The question here is which of 11 crystals that contain arsenic has a bulk modulus of 111 GPa, within 1 GPa, where the bulk modulus is calculated with PET-OMat-S in UPET one candidate at a time. Below is the volume per atom of every candidate as obtained in earlier calculations.

```
candidate	structure	volume per atom (Å³)
Al3CuAs2Te2	P-4m2	25.65
AlGaIn2As3P	Pmm2	25.71
Mg2HgAs2	P3m1	22.36
Al3Ga2As4P	R3m	23.06
Al4In2As5P	Cm	24.85
Sc2AlGa4InAs8	Pm	25.86
AlGa2As2P	P3m1	22.74
AlGa3In2SbAs5	Cm	26.71
AlGa5As6	Cm	23.78
AlIn2As3	I-4m2	27.43
Ba2InAsO6	P4/mmm	14.30
```

Earlier results for crystals that contain arsenic show that those with a larger volume per atom mostly have a lower bulk modulus, and this guides which candidate to try next.

For AlGa3In2SbAs5, the first candidate, the calculation yields 52 GPa. Below target. The next choice is Ba2InAsO6, with a smaller volume per atom of 14.30 Å³. Its result is 111 GPa. This is the crystal we were looking for, so the search ends here, after two runs.